Screening crystals with the rock-salt structure for a target net spin moment per atom

The question was which of 8 crystals with the rock-salt structure had a net spin moment per atom of 0.633 μB, within 0.070 μB. I calculated the net spin moment per atom for one candidate at a time with PBE in the unnamed code.

Earlier calculations had given the volume per atom for every candidate, listed below.

```
candidate  volume per atom (Å³)
MnSe                     19.665
NdS                      24.171
VN                        8.722
FeN                       8.372
EuO                      16.207
NdTe                     33.476
CrN                       8.894
NdSe                     27.427
```

Earlier results for crystals with the rock-salt structure showed that those with a larger volume per atom mostly had a larger net spin moment per atom, so I used that to guide the choice.

I started with VN, which gave 0.000 μB. Since the value was too low, I went for EuO, with a larger volume per atom of 16.207 Å³. It came out at 3.475 μB. A linear estimate from the previous two results put the target at a volume per atom near 10.085 Å³. Next was CrN, whose volume per atom of 8.894 Å³ was the closest left, and it came out at 1.222 μB. No untried candidate had a volume per atom between 8.722 Å³ and 8.894 Å³, which is where the results and the search rule placed the crystal we were after. I closed the search at that point. The closest value came from CrN, at 1.222 μB.